### Which of the crystals of four elements has the maximum zone-centre phonon frequency without LO shift I want?

My aim was a crystal with a maximum zone-centre phonon frequency without LO shift of 370 cm⁻¹, within 10 cm⁻¹, chosen from 9 crystals of four elements. I calculated each candidate's maximum zone-centre phonon frequency without LO shift in turn with PBE in CP2K.

I started from earlier calculations, which provide the bulk modulus of every candidate, as listed below.

| candidate | structure | bulk modulus (GPa) |
|---|---|---|
| TaNbCN | P4/mmm | 319.36 |
| LaSc2S4I | P4/mmm | 51.63 |
| In4Sb2AsP | P3m1 | 42.96 |
| K2TaSbO6 | Fm-3m | 154.44 |
| AlGaSbP | P3m1 | 55.46 |
| ScGa2InO6 | P-3m1 | 172.98 |
| CaZnAsI | R3m | 20.13 |
| InBSbAs | R3m | 60.99 |
| SrLi3GaTe4 | P-43m | 30.19 |

To pick the next candidate, I leaned on a pattern seen in earlier results for crystals of four elements: where the bulk modulus is higher, the maximum zone-centre phonon frequency without LO shift is mostly higher as well.

I began with TaNbCN and got 557 cm⁻¹.

The value is too high, so the next candidate has a lower bulk modulus: ScGa2InO6, at 172.98 GPa, giving 647 cm⁻¹.

With ScGa2InO6, the value went the wrong way despite the rule of thumb. Clearly the bulk modulus is not the whole story, and the search continues. Since the value is too high, I chose SrLi3GaTe4, with a bulk modulus of 30.19 GPa, which is lower. The result is 370 cm⁻¹.

So this is the crystal the search was meant to find.